Which of 14 crystals that contain yttrium has an elastic constant C44 of 43.40 GPa, within 4.00 GPa? The elastic constant C44 is calculated for one candidate at a time, with PBE in the unnamed code.

Known formation energies from earlier calculations, listed by candidate:

| candidate | formation energy (eV/atom) |
|---|---|
| YScAl2O6 (P-3m1) | -3.2124 |
| YScSi (I4/mmm) | -0.6705 |
| LaYAl2O6 (P-3m1) | -3.1201 |
| Y2ScAlN4 (I4/mmm) | -1.3422 |
| YScAlBiO6 (R3) | -2.6777 |
| LuYAl2O6 (P-3m1) | -3.2137 |
| YInN2 (P4/nmm) | -0.6887 |
| YScSn (I4/mmm) | -0.6643 |
| Y2ScInN4 (R-3m) | -1.2091 |
| YScGe (I4/mmm) | -0.7548 |
| CsYWMoO8 (P3m1) | -2.5444 |
| Y2InTl5 (I4/mmm) | -0.2611 |
| YScPb (I4/mmm) | -0.4893 |
| YGaIn2O6 (P-6m2) | -1.9928 |

Guide for this search: among crystals that contain yttrium, those with a higher formation energy mostly have a lower elastic constant C44. This comes from earlier results.

Starting candidate: LaYAl2O6, with 112.75 GPa. Too high. So the next pick has a higher formation energy. Y2ScAlN4, with -1.3422 eV/atom, gives 138.51 GPa. Unexpected: Y2ScAlN4 ends up further from the target. The formation energy is not the whole story. The search continues. With the value above the target, a candidate with a higher formation energy is needed, and YScPb (-0.4893 eV/atom) gives 29.66 GPa. Linear estimate from the last two results: formation energy of about -0.5970 eV/atom. Nearest remaining candidate: YScSn, -0.6643 eV/atom. Result: 32.84 GPa. Too low. So the next pick has a lower formation energy. YScGe, with -0.7548 eV/atom, gives 43.63 GPa. The target was 43.40 GPa. This crystal meets it. No further candidates are needed.